We look for the share of Rh replaced by Cu at which Rh (fcc) has a bulk modulus of 249.5 GPa, within 6.0 GPa, and run PET-OMAD-S calculations in UPET to find it. For this question, the data set offers runs at 0, 25, 50, 75 and 100 % and nowhere else.

A first run at 0 % returns 274.9 GPa.

A value that is too high at the outermost setting leaves only one direction open. The search therefore tries 25 % next and obtains 247.2 GPa. With this result inside the tolerance, the search is complete.